We look for a crystal among 10 crystals of space group Ama2 whose volume per atom is 14.1 Å³, within 0.7 Å³. The volume per atom is calculated with r2SCAN, using VASP 6.6.1, for one candidate after the other. For every candidate, the mean atomic mass is already known. It is given in the following table.

```json
[
  {"candidate": "CdAg2SnTe2Se2", "mean atomic mass (u)": 108},
  {"candidate": "Zn2AlCuTe4", "mean atomic mass (u)": 91},
  {"candidate": "La2YNbO7", "mean atomic mass (u)": 52},
  {"candidate": "YAlIn2N4", "mean atomic mass (u)": 50},
  {"candidate": "KTaCu2Se4", "mean atomic mass (u)": 83},
  {"candidate": "Ag2GePbTe4", "mean atomic mass (u)": 126},
  {"candidate": "Zn2SnPbSb2As2", "mean atomic mass (u)": 106},
  {"candidate": "In2PbO4", "mean atomic mass (u)": 72},
  {"candidate": "CuAgHgGeS4", "mean atomic mass (u)": 72},
  {"candidate": "Zn2GaAgS4", "mean atomic mass (u)": 55}
]
```

We can narrow the search with a trend seen in earlier results for crystals of space group Ama2: those with a higher mean atomic mass mostly also have a larger volume per atom.

1. The search starts with Zn2AlCuTe4, which gives 28.0 Å³.
2. That is too high. Moving to a lower mean atomic mass, we take YAlIn2N4, whose mean atomic mass is 50 u. Its result is 14.7 Å³.

Since this is close enough to 14.1 Å³, we have found the crystal and stop here after two runs.